Finding the biaxial strain in the (001) plane at which Pd (fcc) has the desired in-plane stress

This search concerns Pd (fcc): which biaxial strain in the (001) plane brings its in-plane stress to -1.0 GPa, within 0.2 GPa? Each run is a calculation with PET-OMAD-S in UPET. Runs may be made at -2, -1, +1 and +2 %. No other settings are possible.

A first run is made at +2 %. It gives 1.3 GPa. The value obtained is too high. Physically, more stretching needs more tensile stress. The search accordingly proceeds to +1 %, with a result of 0.7 GPa. A straight line through the last two runs reaches the target at about -1.8 %. The nearest setting available is -2 %, which gives -2.1 GPa. Drawing a straight line through the last two results places the target at about -0.8 %. The run is made at -1 %, the nearest setting, and gives -0.9 GPa. This value meets the tolerance, and no further runs are needed.